### Screening crystals that contain strontium by shear modulus

Which of these 12 crystals that contain strontium has a shear modulus of 64.77 GPa, to within 3.00 GPa? We find out by calculating candidates one after another with SevenNet-0 in SevenNet.

The formation energy for each candidate is already known from earlier calculations:

```json
[
  {"candidate": "BaSrRu2O6", "structure": "P4/mmm", "formation energy (eV/atom)": -1.76},
  {"candidate": "SrCaHf2O6", "structure": "Amm2", "formation energy (eV/atom)": -3.35},
  {"candidate": "Sr2ZrNbO6", "structure": "C2/m", "formation energy (eV/atom)": -3.00},
  {"candidate": "Sr4Sb2O", "structure": "I4/mmm", "formation energy (eV/atom)": -1.59},
  {"candidate": "BaSr2Ti3O9", "structure": "P-3m1", "formation energy (eV/atom)": -3.16},
  {"candidate": "BaSrZr2O6", "structure": "Pmm2", "formation energy (eV/atom)": -3.25},
  {"candidate": "BaSrO4", "structure": "Amm2", "formation energy (eV/atom)": -1.85},
  {"candidate": "Sr2Pd4BiAsP2", "structure": "Amm2", "formation energy (eV/atom)": -0.76},
  {"candidate": "BaSr2Hf3O9", "structure": "P-3m1", "formation energy (eV/atom)": -3.41},
  {"candidate": "Sr2CuTeO6", "structure": "I4/m", "formation energy (eV/atom)": -1.84},
  {"candidate": "Sr2HfPbO6", "structure": "P4/mmm", "formation energy (eV/atom)": -2.52},
  {"candidate": "Sr2Ca2Bi2O", "structure": "Imm2", "formation energy (eV/atom)": -1.50}
]
```

Among crystals that contain strontium, those with a higher formation energy mostly have a lower shear modulus, judging by earlier results. That shapes which candidate we try.

We start with BaSrO4. Its shear modulus is 10.74 GPa. Below target, so on to SrCaHf2O6, where the formation energy is lower (−3.35 eV/atom). It gives 65.08 GPa. That matches the target of 64.77 GPa, and the search ends with this crystal.